Searching tungsten-doped crystals for a wanted change in volume per atom

Our candidates are 9 tungsten-doped crystals. The goal is a change in volume per atom of −1.052 %, within 0.070 %. Each calculation uses MACE-MPA-0 in MACE and covers one crystal. The table below lists the distance to the site's neighbours for every candidate, taken from earlier calculations.

| candidate | crystal structure | defect | mean distance to neighbours (Å) |
|---|---|---|---|
| ScGaIn2O6 | R3 | W-doped, cell of 40 atoms | 2.1266 |
| TaSbO5 | Amm2 | W-doped, cell of 28 atoms | 1.9650 |
| V3Pt | Pm-3n | W-doped, cell of 32 atoms | 2.8222 |
| TaAl3 | I4/mmm | W-doped, cell of 36 atoms | 2.7755 |
| ZrRu | CsCl type | W-doped, cell of 32 atoms | 2.7848 |
| Si2N2O | Cmc2_1 | W-doped, cell of 60 atoms | 1.9344 |
| ZrAl | WC type | W-doped, cell of 36 atoms | 2.9515 |
| Fe2MoB4 | Immm | W-doped, cell of 35 atoms | 2.3705 |
| Nb3Ge | Pm-3n | W-doped, cell of 32 atoms | 2.9743 |

Earlier results for tungsten-doped crystals link the two properties the opposite way: a larger distance to the site's neighbours mostly comes with a smaller change in volume per atom. This holds for tungsten-doped crystals, and we use it to guide the choice.

The first candidate is W-doped ZrAl. Its change in volume per atom comes out as −1.436 %. The result is too low. We move to a smaller distance to the site's neighbours and take W-doped ZrRu (2.7848 Å). It gives −1.066 %. The search is over after two runs: this crystal is the one we were looking for.